## Search for a specified minimum optical phonon frequency among crystals that contain carbon

This memo describes a search among 11 crystals that contain carbon for one with a minimum optical phonon frequency of 83.0 cm⁻¹, within 6.0 cm⁻¹. Candidates are calculated one by one with LDA in GPAW 26.7.0. The candidates and their volume per atom, as obtained in earlier calculations, are listed in the table below.

```
candidate,structure,volume per atom (Å³)
TaNbC2,P4/mmm,10.73
Sc3PbC,Pm-3m,17.70
ZrNbC2,P4/mmm,11.52
ZrHfC2,P4/mmm,12.21
TiSiC2,P6_3mc,11.31
GeC,P6_3/mmc,15.63
V2CO,R-3m,8.76
Y3TlC,Pm-3m,22.21
Ta2NbC3,P-3m1,10.73
Al2CS,R3m,14.99
Lu3PbC,Pm-3m,20.23
```

For crystals that contain carbon, earlier results indicate that the minimum optical phonon frequency is mostly lower where the volume per atom is larger. This trend is used to select the next candidate.

The first candidate is TiSiC2, whose minimum optical phonon frequency comes out as 106.5 cm⁻¹. With the result too high, a candidate with a larger volume per atom is selected, namely ZrHfC2 at 12.21 Å³. It yields 189.3 cm⁻¹. Against the expected tendency, ZrHfC2 gives a result further from the target. The volume per atom evidently does not determine the outcome on its own, and the search proceeds. To lower the result, the next crystal has a larger volume per atom: Sc3PbC, at 17.70 Å³. Its calculation gives 129.0 cm⁻¹. Drawing a straight line through the two most recent results gives a volume per atom of roughly 21.89 Å³. Among those left, Y3TlC (22.21 Å³) is nearest and yields 80.0 cm⁻¹. The search is therefore complete, with this crystal as the result after four runs.